One of 10 crystals that contain aluminium is wanted whose band gap is 2.053 eV within 0.090 eV. The band gap comes from PBEsol runs in VASP, one crystal per run.

Table: mean nearest-neighbour distance of each candidate, from earlier calculations.

```
candidate     structure  mean nearest-neighbour distance (Å)
La2TiAlSe6       P4/mmm                                2.635
Al6Ni              R-3m                                2.663
LiAl2Ag2         P4/nmm                                2.647
AlB2N3             Imm2                                1.614
LiAl            WC type                                2.821
ScAl2BN4          P-42m                                1.768
BaSrAl8          P4/nmm                                2.811
Al4As3P             R3m                                2.423
Sc2AlN3           I-4m2                                2.012
CsRbAl2BrCl5       Imm2                                2.662
```

Guide for the choice: in earlier results for crystals that contain aluminium, the band gap was mostly smaller where the mean nearest-neighbour distance was larger.

BaSrAl8 comes first and gives 0.000 eV.

The result is below the target. We move to a smaller mean nearest-neighbour distance and take Sc2AlN3 (2.012 Å), which gives 2.012 eV.

It meets the target 2.053 eV, and the search ends with this crystal.